Worked solution: matching the volume per atom of Al2Ni (C2/m) by choice of biaxial strain in the (100) plane

Here I determine the biaxial strain in the (100) plane at which Al2Ni (C2/m) reaches a volume per atom of 13.051 Å³, within 0.030 Å³, by calculation with LDA in VASP 6.6.1. Only the following settings can be computed: -1.5, -0.75, 0, +0.75 and +1.5 %.

Starting at 0 %, I get 13.002 Å³. So far the value is too low. From physics, stretching a crystal usually gives it more volume. I therefore continue with +1.5 %, and the result is 13.271 Å³. Between 0 % and +1.5 % the result passes the target, so my next run is at +0.75 %. It yields 13.134 Å³. Since 0 % and +0.75 % are adjacent settings whose results straddle the target of 13.051 Å³, and both fall outside the tolerance, no setting succeeds. I report 0 % as the closest, with 13.002 Å³, and an interpolated estimate of about +0.28 %.